Which of 9 films with (11-20) faces that contain chlorine has an electron affinity of 3.310 eV, within 0.100 eV? We answer this by calculating the electron affinity of one candidate after another with PBEsol in GPAW. Earlier calculations give the mean nearest-neighbour distance for every candidate, as listed in the following table.

```
candidate,crystal structure,film,mean nearest-neighbour distance (Å)
Li4PCl(11-20),R-3m,4.2 Å,2.3500
LiInAsCl(11-20),R3m,8.4 Å,2.4556
GeSnPCl(11-20),R3m,3.9 Å,2.5308
Cd4AsPCl2(11-20),–,"9 Å, As at the surface",2.5088
NaAgBrCl(11-20),R3m,8.1 Å,2.6380
Cs2BrCl(11-20),R-3m,10.0 Å,3.3715
Cd4BiPCl2(11-20),–,"9 Å, Bi at the surface",2.5491
RbKCl2(11-20),R-3m,4.5 Å,2.9888
ZnCdNCl(11-20),R3m,3.5 Å,2.0523
```

Earlier results for films with (11-20) faces that contain chlorine show that those with a larger mean nearest-neighbour distance mostly have a smaller electron affinity. This guides the choice of candidates. For Cs2BrCl(11-20), the first candidate, the electron affinity comes out as 1.337 eV. The value is too low. We therefore turn to Cd4BiPCl2(11-20), whose mean nearest-neighbour distance is smaller at 2.5491 Å, and obtain 4.104 eV. A straight line through the last two results puts the target at a mean nearest-neighbour distance of about 2.7851 Å. Of the remaining candidates, NaAgBrCl(11-20) comes nearest (2.6380 Å), and it gives 3.247 eV. This matches the target of 3.310 eV, so the search ends with this crystal.